**Selecting among crystals of space group R3 by elastic constant C33**

We search 16 crystals of space group R3 for one with an elastic constant C33 of 221 GPa. A deviation of up to 10 GPa is accepted. Each candidate is calculated in turn with PET-OMat-S in UPET 0.3.1.

Earlier calculations give the volume per atom of each candidate. The table lists them.

```
candidate,volume per atom (Å³)
CrW3Mo2N6,9.8
CrFe3O6,10.5
Mn3CrGe4,13.9
Fe4Si3Ge,11.4
Fe4Si3Pb,13.1
SrScMnFeO6,11.5
ScFe2RuO6,11.0
BaHfMn2O6,13.0
Ru4SiC3,11.9
AlGa5Sb3P3,25.4
Co3TeO6,11.1
Hf3Si3N8,11.8
Fe4Si3Sn,12.4
Ge7Sn5,29.0
ScAlBi2O6,12.7
HfFe2PbO6,12.5
```

Among crystals of space group R3, a larger volume per atom mostly goes with a lower elastic constant C33. Earlier results show this. We use it to choose the next candidate. CrFe3O6 is the first candidate. It gives an elastic constant C33 of 281 GPa. The value lies above the target. So the next candidate should have a larger volume per atom. We take HfFe2PbO6, whose volume per atom is 12.5 Å³. The result is 176 GPa. The last two results define a straight line. That line reaches the target at a volume per atom of about 11.6 Å³. Of the candidates left, SrScMnFeO6 is nearest (11.5 Å³). It yields 216 GPa. This crystal meets the target within the tolerance. No further candidates are needed.